I ask at which biaxial strain in the (001) plane the density of HfN (rock salt) reaches 14.495 g/cm³, within 0.020 g/cm³, and answer it with PBEsol calculations in VASP. Only the settings -1.5, -1, -0.5 and 0 % are open to calculation.

Beginning with 0 %, I get 14.123 g/cm³.

The value so far is too low. Since stretching a crystal usually lowers its density, I move to -1 %, which gives 14.362 g/cm³.

On a straight line through the last two runs the target lies at about -1.56 %, so I go to -1.5 %, the nearest setting on offer. It gives 14.484 g/cm³.

The result falls inside the tolerance, and I stop the search at this point.

All runs mentioned above appear in the following table in the order of their making.

```json
[
  {"strain (%)": 0, "density (g/cm³)": 14.123},
  {"strain (%)": -1, "density (g/cm³)": 14.362},
  {"strain (%)": -1.5, "density (g/cm³)": 14.484}
]
```